In this example, runs with r2SCAN in the unnamed code are made at different settings of pressure until the density of ZnO (wurtzite) lies within 0.04 g/cm³ of 6.20 g/cm³. For this question, the available settings are -2, -1, 0, 0.9, 2.1, 4.5, 9, 10, 15 and 22.5 GPa only.

The search starts at -2 GPa. The result there is 5.65 g/cm³. So far the value is too low. It is known that pressure raises the density. The search therefore moves to 4.5 GPa, with the result 5.89 g/cm³.

The last two results, joined by a straight line, meet the target at about 12.90 GPa. At 15 GPa, the available setting closest to this, the result is 6.22 g/cm³. The result lies within the tolerance of the target value, and the search stops after three runs.